Goal: among 8 nitrogen-doped crystals that contain carbon, find one with a substitution energy of −1.9 eV, within 0.1 eV. Substitution energy is calculated one candidate at a time with LDA in VASP. Distance to the site's neighbours of the candidates, from earlier calculations:

```
candidate,crystal structure,defect,mean distance to neighbours (Å)
Si5SnC6,P3m1,"N-doped, cell of 48 atoms",1.938
VC,rock salt,"N-doped, cell of 32 atoms",2.090
MoSiC2,P3m1,"N-doped, cell of 32 atoms",1.955
TiSi3C4,P3m1,"N-doped, cell of 32 atoms",1.942
HfSiC2,R3m,"N-doped, cell of 28 atoms",2.017
Si4SnC5,R3m,"N-doped, cell of 40 atoms",1.932
SiC,wurtzite,"N-doped, cell of 36 atoms",1.899
Al2CS,R3m,"N-doped, −2% biaxial strain in the (0001) plane, cell of 28 atoms",1.961
```

Earlier results for nitrogen-doped crystals that contain carbon show that a larger distance to the site's neighbours mostly comes with a lower substitution energy. This guides the choice of candidate.

The first crystal calculated is N-doped SiC, with a substitution energy of −0.2 eV.

This is too high, so a crystal with a larger distance to the site's neighbours comes next: N-doped HfSiC2, whose distance to the site's neighbours is 2.017 Å. It gives −1.9 eV.

Match found after two runs: this is the crystal that was sought.